At which biaxial strain in the (001) plane does the maximum zone-centre phonon frequency without LO shift of LuVO4 (I4_1/amd) come to 928 cm⁻¹? The tolerance is 1 cm⁻¹. Runs are done with HSE06 in the unnamed plane-wave code. The choice is limited to 0, +0.8, +1.6 and +2.4 %. Runs at other settings are not possible.

At +2.4 %, the first calculation gives 921 cm⁻¹.

Run one was at an extreme setting. The value was below the target. Only one direction is left to search. +1.6 % was tried next. Result: 928 cm⁻¹. The target was 928 cm⁻¹. This result is within the tolerance. No further runs are needed.